The task is to find the share of Pb replaced by Pd at which LaPb3 (Cu3Au type) has a density of states near the Fermi level of 0.54 states/eV per atom, within 0.01 states/eV per atom, using PBEsol in VASP 6.6.1. The choice is limited to 0, 33.3, 66.7 and 100 %, since runs are possible only there.

A first run at 0 % yields 0.62 states/eV per atom. At the first setting, which lies at one end of those available, the value is too high. It follows that the next candidate is 66.7 %. This run gives 0.54 states/eV per atom. The search therefore ends, since the result is within the tolerance.